The band gap of CuH (wurtzite) depends on the thickness of a film with (11-20) faces, and the task is to find the setting at which it equals 0.735 eV within 0.005 eV. All calculations use LDA in CP2K. Structural relaxation had been carried out with PBEsol before the properties were calculated. Only the settings 4.2, 5.7, 7.1 and 8.5 Å are available for the runs.

As a starting point, a run at 4.2 Å yields 0.821 eV. With the first run at an extreme setting and its value too high, all remaining choices lay on one side. Of these, 5.7 Å was taken next. Its result was 0.767 eV.

The direction of the last step was right, but its size was not sufficient. At 7.1 Å, further along, the calculation gives 0.734 eV. The value now agrees with the target of 0.735 eV within the tolerance, and the search is complete after three runs.